**Searching among crystals that contain selenium for a given density**

We look among 11 crystals that contain selenium for one with a density of 6.5 g/cm³, within 0.1 g/cm³. The candidates are calculated one after the other with PBEsol, using the unnamed plane-wave code. The table below gives the mean atomic mass of each candidate, which is known in advance.

| candidate | structure | mean atomic mass (u) |
|---|---|---|
| SeO2 | P2_12_12_1 | 36.99 |
| Na2Ag2Sb4Se7S | Cm | 83.35 |
| Sr2Li2SeSF2 | P4mm | 42.27 |
| ZnCu2PbSe2S2 | Fmm2 | 77.72 |
| Sn3PbSe4 | Pm-3m | 109.90 |
| In4Cu4TeSe3S4 | P1 | 75.39 |
| Zn5Se2S3 | Cm | 58.10 |
| Ge3TeSeS | P3m1 | 76.09 |
| Li2AlInSeS3 | P1 | 41.35 |
| In2CuBiSe2 | I-4m2 | 110.02 |
| TeSe | I4/mmm | 103.29 |

The choice is guided by earlier results for crystals that contain selenium, in which those with a higher mean atomic mass mostly have a higher density as well. The search begins with Na2Ag2Sb4Se7S, for which the calculation gives 5.9 g/cm³. That is too low, so the next candidate is a crystal with a higher mean atomic mass: TeSe, whose mean atomic mass is 103.29 u. It gives 6.5 g/cm³. The result fits the target, so this is the crystal in question. In all, two runs were made.